## Choosing the pressure for a wanted Fermi velocity of ReO3 (ReO3 type)

Which pressure brings the Fermi velocity of ReO3 (ReO3 type) to 9.24 ×10⁵ m/s, within 0.06 ×10⁵ m/s? PBEsol calculations in the unnamed plane-wave code give the answer. Runs are possible only at 0, 5, 10 and 20 GPa.

First run at 20 GPa: 9.35 ×10⁵ m/s. Because the first run already sits at the end of the available range and its result is too high, the search continues on the one remaining side with 5 GPa, which yields 8.90 ×10⁵ m/s.

The target lies between the results at 5 GPa and 20 GPa, so the next run is at 10 GPa, between them: 9.06 ×10⁵ m/s. The results for 10 GPa and 20 GPa lie on either side of the target 9.24 ×10⁵ m/s, but neither is within tolerance. The closest is 20 GPa at 9.35 ×10⁵ m/s. A straight line between the two results reaches the target at about 16.2 GPa.